# A target formation energy among crystals of four elements

Of 10 crystals of four elements, one is sought whose formation energy is -0.464 eV/atom, within 0.040 eV/atom. Runs use PBEsol in VASP, one candidate after another.

From earlier calculations, the candidates have the following values of volume per atom.

| candidate | structure | volume per atom (Å³) |
|---|---|---|
| NaVSeO | Pmm2 | 18.89 |
| YAl2GaN4 | C2/m | 10.16 |
| Al3Ga2As4N | I-4m2 | 19.51 |
| NaYAu5Ir5 | Cmm2 | 18.34 |
| Cd4SnTeS4 | R3m | 21.81 |
| Zr2Hf2C3N | R3m | 12.28 |
| LaLuZr2O7 | Imma | 13.26 |
| LiAlCuAu | F-43m | 13.63 |
| GeSnSeS3 | P1 | 26.31 |
| NaLi2N3O6 | Imm2 | 11.16 |

In earlier results for crystals of four elements, the formation energy was mostly higher where the volume per atom was larger. This rule, limited to crystals of four elements, informs the selection.

The search starts with GeSnSeS3, whose formation energy comes out at -0.309 eV/atom. Above the target, so the search moves to a smaller volume per atom. Cd4SnTeS4, with 21.81 Å³, gives -0.449 eV/atom. Having found the crystal that meets the target, the search stops after two runs.